**Adjustment of the maximum atomic spin moment of ScMn2BiO6 (R3) by variation of the strain along [0001] under uniaxial stress**

This page records a search for the strain along [0001] under uniaxial stress that gives ScMn2BiO6 (R3) a maximum atomic spin moment of 4.01 μB, within 0.01 μB. All runs were made with PBEsol in VASP 6.6.1. Runs may be carried out at 0, +1.2, +2.4 and +3.6 %, and at no other settings.

The search is started at 0 %, where 3.94 μB results.

Too low a value was returned by the first run, made at an extreme setting. This left settings on a single side, of which +2.4 % was taken next. It gave 4.01 μB.

With this, the target of 4.01 μB is met within the tolerance, and the search is ended.